At which biaxial strain in its plane does Ga2SeS (single layer) have a band gap of 1.567 eV, to within 0.040 eV? We address this with PBEsol calculations in FLEUR MaX-R8.1. The geometries used here come from an earlier relaxation with PBE. Calculations could be carried out at 0, +1, +2 and +4 % and at no other settings.

Run one is at 0 %, with a result of 1.945 eV. Since the first setting lies at one end of the range, a result that is too high leaves only one side open. The search moves to +1 %. This run gives 1.746 eV. The last two runs suggest, on a straight line, a setting of about +1.9 %. The closest available choice is +2 %, which gives 1.544 eV. The result is within the tolerance. No further runs are needed.